The search covers 16 elemental crystals, and ends when a candidate with an elastic constant C12 of 176.85 GPa, within 7.00 GPa, is found. Each MACE-MPA-0 calculation is done in MACE.

Earlier calculations give the following volume per atom for the candidates:

| candidate | structure | volume per atom (Å³) |
|---|---|---|
| Ti | fcc | 17.390 |
| Pt | fcc | 15.720 |
| Au | bcc | 18.209 |
| Zn | hcp | 15.183 |
| Ge | Pm-3m | 19.930 |
| Si | diamond | 20.429 |
| Mg | bcc | 22.665 |
| In | bcc | 27.503 |
| Pb | fcc | 31.264 |
| Sc | fcc | 24.718 |
| Ru | hcp | 13.865 |
| Bi | R-3m | 36.967 |
| Fe | bcc | 11.902 |
| Si | P6_3/mmc | 20.499 |
| Ni | fcc | 10.916 |
| Ag | hcp | 18.025 |

The choice is guided by earlier results for elemental crystals: in these, the elastic constant C12 is mostly lower where the volume per atom is larger.

The search starts with Ag, which gives 69.78 GPa.

The result falls short of the target, so a crystal with a smaller volume per atom is needed. Ni, with 10.916 Å³, gives 179.07 GPa.

That matches the target of 176.85 GPa, and the search stops after two runs.